Which of 15 crystals of the Cu3Au type has a maximum zone-centre phonon frequency without LO shift of 216 cm⁻¹, within 9 cm⁻¹? We calculate the maximum zone-centre phonon frequency without LO shift for one candidate at a time, using PET-MAD-S 1.6 in UPET 0.3.1. Below is the volume per atom of each candidate. These numbers are from earlier calculations.

```
candidate  volume per atom (Å³)
RhRu3                    13.572
NaCd3                    22.720
Ni3Si                    10.405
ZrZn3                    16.393
ScPt3                    15.775
Al3Cu                    14.506
YPt3                     17.314
TaRu3                    14.573
LaSn3                    27.172
LiIn3                    22.815
BaIn3                    31.095
YGa3                     19.303
Al3Ag                    16.093
AgSn3                    24.416
InSn3                    26.862
```

The choice was guided by earlier results for crystals of the Cu3Au type. In that group, those with a larger volume per atom mostly have a lower maximum zone-centre phonon frequency without LO shift.

1. The first candidate is Ni3Si. Its maximum zone-centre phonon frequency without LO shift comes out as 327 cm⁻¹.
2. The value is too high, so the next crystal needs a larger volume per atom. We try YGa3 (19.303 Å³) and get 195 cm⁻¹.
3. A linear estimate from the last two results gives a volume per atom of about 17.887 Å³. YPt3 is the closest of the remaining candidates, with 17.314 Å³. It gives 188 cm⁻¹.
4. The result for YPt3 moved away from the target. This goes against the rule of thumb. So volume per atom is not all that counts. We continue the search. Since the result is too low, we look for a smaller volume per atom. ScPt3 has 15.775 Å³. Its result is 212 cm⁻¹.

It meets the target within the tolerance. The search needed four runs to find this crystal.